The goal is to find the pressure at which the lattice parameter a of HfTi2NbO8 (Cmm2) comes to 6.67 Å, give or take 0.01 Å. The tool for this is PET-OMat-S, run in UPET 0.3.1. Runs were possible at a fixed set of values, namely 0, 2.5, 5 and 10 GPa.

At 0 GPa, the first calculation yields 6.70 Å. So far the value is too high. Physics tells us that pressure usually shortens the lattice parameters. That points the search toward 5 GPa. The run there gives 6.64 Å. Drawing a straight line through the last two results points to about 2.5 GPa. The closest setting we can use is 2.5 GPa. It gives 6.67 Å. This result is close enough to the target of 6.67 Å. The search is over after three runs.